Which of the crystals of space group P4/nmm that contain nitrogen has the wanted density of states near the Fermi level

Here the question is which of 9 crystals of space group P4/nmm that contain nitrogen gives a density of states near the Fermi level of 0.371 states/eV per atom. A deviation of 0.020 states/eV per atom is allowed. The density of states near the Fermi level is calculated candidate by candidate, using LDA in SIESTA. The crystal structures were relaxed beforehand with PBEsol. For each candidate, the mean atomic mass is known in advance. It is shown below.

```
candidate  mean atomic mass (u)
TaNbN                      96.0
VRuN                       55.3
RuWN                       99.6
TiNbN2                     42.2
ZrWN                       96.4
HfTiN2                     63.6
VWN                        82.9
TiSiN2                     26.0
TiWN                       81.9
```

Earlier results for crystals of space group P4/nmm that contain nitrogen show a trend. Those with a higher mean atomic mass mostly have a higher density of states near the Fermi level. This guides the choice.

The first candidate is TaNbN. Its density of states near the Fermi level comes out at 0.545 states/eV per atom. The result is above the target. A crystal with a lower mean atomic mass is needed. HfTiN2 has a mean atomic mass of 63.6 u, and it gives 0.379 states/eV per atom. The value lies within the tolerance. The crystal we wanted has been found.